## Using share of O replaced by Se to adjust the shear modulus of BaO (rock salt)

Our task is to find the share of O replaced by Se that brings the shear modulus of BaO (rock salt) to 32.4 GPa, within 0.8 GPa. Each trial is a calculation with PBEsol, run in Quantum ESPRESSO. Runs can only be made at 0, 25, 50, 75 and 100 %.

Our first run is at 50 %. It yields 28.0 GPa.

We are below the target so far. To learn which way to go, we calculate at 25 % as well, which gives 32.4 GPa.

We are now within the tolerance, and the search is complete.